## Solving for the pressure at which Ga7InSe7S (P3m1) reaches a target mean nearest-neighbour distance

At which pressure does the mean nearest-neighbour distance of Ga7InSe7S (P3m1) come to 2.444 Å, within 0.002 Å? We answer this with r2SCAN+D3(BJ) calculations in VASP. The search is limited to the settings 0, 1.5, 3, 4.5 and 6 GPa.

At 0 GPa, the first run yields 2.457 Å. The value so far is too high. We know that pressure usually brings the atoms closer together. The next setting is therefore 1.5 GPa. It gives 2.443 Å. The target of 2.444 Å is met within the tolerance. The search stops here. An interpolation between the runs puts exactly 2.444 Å at about 1.39 GPa.